## A search among crystals that contain germanium for a chosen bulk modulus

I searched 13 crystals that contain germanium for a bulk modulus of 88 GPa, allowing 8 GPa. The calculations were made with MACE-MPA-0+D3(BJ) in MACE 0.3.16, one candidate after another. As a starting point, here are the volumes per atom of the candidates from earlier calculations.

```
candidate     structure  volume per atom (Å³)
Cs2GeI6           Fm-3m                 41.54
ScNbSiGeO8        I-4m2                 11.11
MgGeO3             Pnma                  9.32
Ca2SiGeN4           I-4                 12.48
HfGeO4          P-42_1m                 10.94
ZrSi4GeO12           C2                 13.57
Sr2SiGeN4           I-4                 13.50
Si2GePbO8            C2                 14.94
Mg2SiGeN4           I-4                 11.18
Si3Ge2SnN8           Pm                 11.92
Ba2SiGeN4           I-4                 14.98
Zr3Hf3Ge2O16         C2                 11.01
Ca3GeO            Pm-3m                 21.06
```

Among crystals that contain germanium, a larger volume per atom has mostly gone together with a lower bulk modulus in earlier results, and this guided the search.

I began with Si3Ge2SnN8, whose bulk modulus came out as 159 GPa. That is too high, so I took a crystal with a larger volume per atom next: Ca3GeO, with a volume per atom of 21.06 Å³. It gave 60 GPa. The last two results, taken on a straight line, point to a volume per atom of about 18.47 Å³. With 14.98 Å³, Ba2SiGeN4 comes nearest of the remaining candidates, and its result was 114 GPa. I regret that the search ended without finding a crystal that meets the requirement. By the rule that guided it and by the results obtained, the volume per atom of the wanted crystal should fall between 14.98 Å³ and 21.06 Å³. No untried candidate lies in that interval. Of all the crystals computed, Ba2SiGeN4 came closest, with 114 GPa.